Locating the strain along [111] under uniaxial stress at which CdTe (zinc blende) reaches a target transverse strain

For CdTe (zinc blende), we vary the strain along [111] under uniaxial stress until the transverse strain matches −0.57 % within 0.07 %. All runs use PET-OMAD-S in UPET. The available settings are limited to -2.4, -1.2, +1.2 and +2.4 %.

The search begins at −1.2 %, which gives 0.35 %. So far the result is too high. From physics, a crystal that is stretched in one direction usually shrinks across it. This points to +2.4 %, and the run gives −0.70 %. Since the results at −1.2 % and +2.4 % bracket the target, we calculate at +1.2 % in between and obtain −0.36 %. None of the available settings gives a result within the tolerance. The results for the neighbours +1.2 % and +2.4 % enclose the target of −0.57 %, and +2.4 % lies nearest with −0.70 %. Interpolating linearly between them gives roughly +1.9 % for the target.